## On the choice of strain along the line at right angles to a shortest lattice vector under uniaxial stress for a given minimum direct gap of GeS2 (single layer)

This search seeks the strain along the line at right angles to a shortest lattice vector under uniaxial stress for which GeS2 (single layer) has a minimum direct gap of 2.60 eV, with a tolerance of 0.01 eV. Each run is an HSE06@PBE calculation performed in GPAW. The calculations were performed on structures that had been relaxed with PBEsol beforehand. Calculations are available only at the following settings: -1.5, 0, +1.5 and +3 %.

The search begins at 0 %, where the result is 2.83 eV. This is above the target, and a single run does not show in which direction to move. A second run is therefore made at +1.5 %, giving 2.75 eV. According to a linear estimate based on the last two runs, the target should be met at about +4.3 %. At +3 %, the nearest setting that can be used, the result is 2.60 eV. The target of 2.60 eV is thereby met within the tolerance, and the search stops here.